### Which of the crystals of space group P6/mmm has the wanted mean nearest-neighbour distance

The question here is which of 11 crystals of space group P6/mmm has a mean nearest-neighbour distance of 2.80 Å, within 0.02 Å. The mean nearest-neighbour distance is calculated with MACE-MPA-0 in MACE, one candidate at a time. The table below gives the mean atomic mass of every candidate, which is known beforehand.

```
candidate   mean atomic mass (u)
NdMn6Si6                   49.41
KIn9Co2                    99.20
CeYNi6B4                   52.04
GdAg3Si2                   89.50
Cs2Cd3SeN2                 88.75
CaZn10Cd                   67.19
Sc2O3                      27.58
ScFe5                      54.03
LaGa2                      92.79
ScPt5                     170.06
LaMg2Al3                   44.74
```

For crystals of space group P6/mmm, earlier results suggest that a higher mean atomic mass usually comes with a larger mean nearest-neighbour distance, and the search follows this.

The search begins with ScFe5, and the result is 2.49 Å. Too low. Moving to a higher mean atomic mass, the search takes KIn9Co2, at 99.20 u, which returns 2.83 Å. A straight line through the two latest results meets the target at a mean atomic mass of about 95.21 u, so the next candidate is LaGa2, at 92.79 u. It yields 2.79 Å. The search therefore ends with this crystal.